At which strain along [0001] under uniaxial stress does the maximum atomic spin moment of VSn2 (P6_422) come to 0.58 μB, within 0.02 μB? The question is addressed by calculations with PBEsol, carried out in GPAW. Runs can be carried out at 0, +1.2, +2.4 and +3.6 %, and at no other settings.

For the first run, at 0 %, the value obtained is 0.44 μB.
Because the opening run at the extreme end of the range already produced a value below the target, the search could move in one direction only. At +1.2 % the result was 0.53 μB.
Drawing a straight line through the two most recent results puts the target near +1.9 %. The closest setting that can be used, +2.4 %, yields 0.65 μB.
The target 0.58 μB falls between the results for +1.2 % and +2.4 %, which are adjacent settings. Both miss the tolerance. Closest: +1.2 %, at 0.53 μB. A straight line between the two results crosses the target near +1.7 %.